Our task is to find a crystal. It should have a formation energy of -0.77 eV/atom, within 0.09 eV/atom. The candidates are 13 crystals that contain titanium, and we calculate them one by one with vdW-DF-cx in SIESTA.

Here is a table of the mean nearest-neighbour distance for all candidates. The values come from earlier calculations.

```
candidate           mean nearest-neighbour distance (Å)
Zr3Hf2Ti3N8 (P2/m)                               2.1798
TiMnBr2O2 (Pmm2)                                 2.1659
Ti3TaSi4 (Pm)                                    2.4837
TiMo3CN3 (P3m1)                                  2.1521
Hf3TiSe8 (C2/m)                                  2.5872
TiCu (P4/nmm)                                    2.5694
ZrTiN (Pmn2_1)                                   2.1375
ZrTiO4 (P-4m2)                                   1.9939
TiO2 (fluorite)                                  2.0785
SrTi2PbO6 (P4/mmm)                               2.1182
ZrTi3Si3Ge (Pm)                                  2.5284
TiCl4 (P2/c)                                     2.2555
Sr2TiRuO6 (P4/mmm)                               2.1023
```

For crystals that contain titanium, a larger mean nearest-neighbour distance mostly goes with a higher formation energy. Earlier results show this. It helps us pick the next candidate. First we calculate TiCu. The result is -0.14 eV/atom. The target is lower than this. We move to a crystal with a smaller mean nearest-neighbour distance. That is Ti3TaSi4, at 2.4837 Å. The result is -0.74 eV/atom. This crystal is the one we wanted. The search ends after two runs.